We have 10 crystals with the wurtzite structure. We want one with an isotopically pure lattice thermal conductivity at 300 K of 30 W/(m K), give or take 4 W/(m K). Each candidate is calculated in turn, using PET-OMat-S in UPET 0.3.1.

From earlier calculations, we have the following values of transverse speed of sound.

```
candidate  transverse speed of sound (km/s)
SiC                                    7.67
AlP                                    4.48
InN                                    2.89
InAs                                   2.17
GaAs                                   2.74
MgTe                                   1.80
ZnS                                    2.95
MgS                                    2.96
CdSe                                   1.73
ZnTe                                   1.97
```

We can use a trend seen in crystals with the wurtzite structure. Those with a higher transverse speed of sound mostly have a higher isotopically pure lattice thermal conductivity at 300 K. Candidate one is MgTe, with a result of 12 W/(m K). To bring the value up, the next candidate has a higher transverse speed of sound: ZnTe (1.97 km/s). The result is 13 W/(m K). Since the value is too low, a crystal with a higher transverse speed of sound is chosen next. This is GaAs, with 2.74 km/s, and it gives 29 W/(m K). So this is the crystal that matches the target of 30 W/(m K). The search ends.